For Cs2Ge2Br3Cl3 (P-4m2), the pressure is varied until the band gap is 1.01 eV within 0.02 eV. All runs use SCAN in VASP. Structures were relaxed beforehand with PBE. The settings open to calculation are 0, 0.5, 1, 1.5 and 2 GPa, and no others.

First run at 2 GPa: 0.65 eV. The result of the first run, made at an end of the range, is too low. Only settings on one side are left, and 1.5 GPa comes next, giving 0.73 eV.

A straight line through the last two runs reaches the target at about -0.25 GPa. The nearest available setting, 0 GPa, gives 1.00 eV. That is close enough to the target, so the search stops here.